**Exercise: finding a target Debye temperature among crystals of two elements**

We search 10 crystals of two elements for a Debye temperature of 594.42 K, with a tolerance of 10.00 K, calculating one candidate at a time with PBEsol in Quantum ESPRESSO. Earlier calculations give the mean nearest-neighbour distance of each candidate, as listed in the table below.

```
candidate            mean nearest-neighbour distance (Å)
CaF2 (Pnma)                                       2.2988
MnSi (CsCl type)                                  2.3958
Rh2P (antifluorite)                               2.3751
PdPt3 (Cu3Au type)                                2.7584
PdRu (P4/mmm)                                     2.6738
Ga4C3 (R-3m)                                      2.0047
NbRu3 (Cu3Au type)                                2.7218
ZnSe (rock salt)                                  2.6332
ZrAs (rock salt)                                  2.7032
TaC (rock salt)                                   2.2200
```

In earlier results for crystals of two elements, crystals with a larger mean nearest-neighbour distance have usually had a lower Debye temperature. The search makes use of this trend. Our first candidate, ZrAs, gives 381.23 K. The value lies below the target, and the next choice is therefore CaF2, with a smaller mean nearest-neighbour distance of 2.2988 Å. Its result is 436.95 K. The result is below the target, so we move to a crystal with a smaller mean nearest-neighbour distance. We choose Ga4C3 (2.0047 Å), which gives 586.03 K. As this falls within the tolerance, the search ends with this crystal, after three runs in total.